## Reaching a set mean nearest-neighbour distance in ZnCd3O4 (P-43m) by varying the share of Cd replaced by Ca

The question is which share of Cd replaced by Ca gives ZnCd3O4 (P-43m) a mean nearest-neighbour distance of 2.095 Å, to within 0.002 Å. I answered it with PBE calculations in VASP 6.6.1. Runs are only available at 0, 33.3, 66.7 and 100 %.

Starting at 100 %: 2.136 Å. The value from the first run, at the edge of the available settings, is too high. That leaves one direction only, and 66.7 % gives 2.117 Å.

Drawing a straight line through the last two results gives about 28 %. At 33.3 %, the closest setting, the result is 2.104 Å. The last two runs, joined by a straight line, put the target near 10 %. The closest available, 0 %, gives 2.096 Å. This is within the tolerance, and the search is done.